**Searching among crystals of space group I4/m for a chosen density of states near the Fermi level**

Here, 16 crystals of space group I4/m are candidates for a density of states near the Fermi level of 0.88 states/eV per atom, with a tolerance of 0.03 states/eV per atom. Their densities of states near the Fermi level are calculated singly with LDA, run in SIESTA, until one fits. The table below gives the known mean atomic mass of every candidate.

```
candidate	mean atomic mass (u)
Ca2VSbO6	35
Hf5CN4	96
Sr2RuSnO6	49
Ni4Mo	66
Li4RhH4	15
Zr4HfN5	61
Zr5CN4	52
AlFeBi2O6	60
AlRuBi2O6	64
BaFe2Se4	81
Ti5Te4	83
Cu4Mo	70
Pt4Mo	175
Ca2VAsO6	30
Sr2ZrNbO6	46
Ti5CN4	31
```

For crystals of space group I4/m, earlier work suggests a general tendency: where the mean atomic mass is higher, the density of states near the Fermi level is mostly higher as well. The search makes use of this.

Beginning with Hf5CN4, the density of states near the Fermi level is found to be 0.25 states/eV per atom.

The last result lies below the target, which points to a crystal with a higher mean atomic mass. Pt4Mo, at 175 u, produces 0.87 states/eV per atom.

This crystal fulfils the requirement, and no further candidates need to be examined.